**Determination of the biaxial strain in the (11-20) plane that yields a target density of states near the Fermi level in CoNiPt (P3m1)**

For CoNiPt (P3m1), the biaxial strain in the (11-20) plane is sought at which the density of states near the Fermi level comes to 1.201 states/eV per atom, with a tolerance of 0.004 states/eV per atom. The runs are PBEsol calculations performed in VASP 6.6.1. The available runs are restricted to -1.5, 0, +1.5 and +3 %, and no intermediate settings can be computed.

Starting at +3 %, the calculation returns 1.239 states/eV per atom. The search began at an extreme of the available settings. The value obtained there was too high, which leaves only settings on one side. Of these, +1.5 % is taken next and gives 1.202 states/eV per atom. The result is within the tolerance, so the search is complete after two runs.